Here the biaxial strain in the (001) plane is varied until the calculated volume per atom of Zr2HfTiO8 (Cmm2) lies within 0.04 Å³ of 11.29 Å³. All runs use PET-OMAD-S+D3(BJ) in UPET 0.3.1. Runs are possible only at the following settings: -4.5, -3, -1.5 and 0 %.

At 0 %, the starting point, the result is 11.84 Å³. It is known that stretching a crystal usually gives it more volume. With the value so far too high, the workflow continues on the side this indicates and calculates -1.5 %, which yields 11.60 Å³.

Drawing a straight line through the two most recent results puts the target near -3.4 %, so the next run uses the closest available setting, -3 %, and obtains 11.38 Å³. The direction of the last step was right but its size was too small, so -4.5 % is tried next and gives 11.16 Å³. Because the results for the neighbouring settings -4.5 % and -3 % bracket the target of 11.29 Å³ without either lying within the tolerance, no setting is selected. The nearer one is -3 %, which gives 11.38 Å³. A straight line through both results meets the target at approximately -3.6 %.